Which of 10 crystals of space group R-3m has a minimum direct gap of 3.05 eV, within 0.10 eV? We calculate the minimum direct gap with HSE06 in the unnamed code, one candidate at a time. For the geometry, we used structures that had already been relaxed with PBEsol.

Each candidate comes with a known mean atomic mass, shown in this table.

```
candidate,mean atomic mass (u)
Zr2Hf2TiO10,49.82
NaSbSe2,75.67
Pb2SeS,131.36
Cs4HfGeCl12,67.12
Sn2SeS,87.11
ZrSn3S8,58.65
Cs4TiGeCl12,59.86
HfSn3O8,55.22
Cs4ZrGeCl12,62.27
LiAlO2,16.48
```

To choose the next candidate, we use a trend seen in earlier results for crystals of space group R-3m: those with a higher mean atomic mass mostly have a smaller minimum direct gap.

Starting with ZrSn3S8, we get a minimum direct gap of 1.61 eV. The result is below the target. We therefore pick a crystal with a lower mean atomic mass, Zr2Hf2TiO10 (49.82 u), and get 3.72 eV. A straight line through the last two results puts the target at a mean atomic mass of about 52.62 u. Of the remaining candidates, HfSn3O8 (55.22 u) comes nearest, and it gives 3.37 eV. This is where the search stops without a match. Going by the results so far and the rule we used to pick candidates, the crystal we want should have a mean atomic mass between 55.22 u and 58.65 u. None of the untried candidates falls in that window. The closest we got was HfSn3O8, with 3.37 eV.